# Crystals of space group P3m1 that contain phosphorus: search for a given maximum zone-centre phonon frequency without LO shift

We searched 11 crystals of space group P3m1 that contain phosphorus for one with a maximum zone-centre phonon frequency without LO shift of 442.73 cm⁻¹ (within 10.00 cm⁻¹). Candidates were calculated one after another with MACE-MPA-0+D3(BJ) in MACE. For each candidate, the mean atomic mass was known beforehand:

```
candidate,mean atomic mass (u)
Ga4SbAs2P,72.68
CuAsPCl,51.22
AlGa2P3,43.23
AlGaPN,35.42
Al2PN,24.74
In6SbAs2P3,87.79
CuSbPCl,62.93
Al3AsP2,36.30
GaBP2,35.62
In4SbAs2P,95.23
BiPTe2,123.79
```

We used a trend from earlier results for crystals of space group P3m1 that contain phosphorus: those with a higher mean atomic mass mostly have a lower maximum zone-centre phonon frequency without LO shift. The search began with BiPTe2. Its maximum zone-centre phonon frequency without LO shift was 228.01 cm⁻¹. The result fell short of the target, so we went to In6SbAs2P3, whose mean atomic mass of 87.79 u is lower. It gave 319.83 cm⁻¹. A linear estimate gave about 39.60 u for the mean atomic mass. The closest candidate left was Al3AsP2, with 36.30 u, and it came out at 444.42 cm⁻¹. This crystal met 442.73 cm⁻¹, which ended the search after three runs.